## Hf2SeS3 (P3m1): finding the right pressure for a target density

So for Hf2SeS3 (P3m1), we're looking for the pressure where the density comes out at 7.199 g/cm³, within 0.050 g/cm³. The runs are PBE+D3(BJ), done in GPAW. The choices are 0, 2, 4 and 8 GPa. Those are the only settings we can run.

Start with 0 GPa. It comes out at 6.632 g/cm³. So far the value is too low. We know that pressure raises the density. So the next setting is 4 GPa. It gives 7.199 g/cm³. Close enough to 7.199 g/cm³. We can stop.